The goal is a mean nearest-neighbour distance of 2.2210 Å for Ba2PdO3 (Immm), within 0.0004 Å. We vary the biaxial strain in the (001) plane and calculate with LDA in SIESTA 5.4.2. Calculations are available only at -1.5, 0, +1.5 and +3 %.

We start at 0 %. This gives 2.2202 Å.

The value lies below the target. A second run, at -1.5 %, gives 2.2221 Å and shows the direction. Results for -1.5 % and 0 % enclose the target of 2.2210 Å. These settings are neighbours, and both miss the tolerance. The best result is 2.2202 Å, for 0 %. Interpolating linearly gives an estimate of about -0.6 %.